Search over biaxial strain in its plane for a wanted mean nearest-neighbour distance of ZrHfS4 (single layer)

The question was which biaxial strain in its plane gave ZrHfS4 (single layer) a mean nearest-neighbour distance of 2.5387 Å, within 0.0020 Å. It was answered with calculations using PET-MAD-S 1.6 in UPET 0.3.1. Only the settings -2, -1, 0, +1 and +2 % were available for the runs.

The search began at 0 %, which gave 2.5527 Å. The current value was too high, and stretching a crystal usually moves its atoms apart. Accordingly, -1 % was chosen as the next setting. Its run gave 2.5450 Å. From the last two runs, a linear estimate placed the target near -1.8 %. The nearest available setting, -2 %, gave 2.5378 Å. With the result within the tolerance around the target of 2.5387 Å, the search was complete after three runs.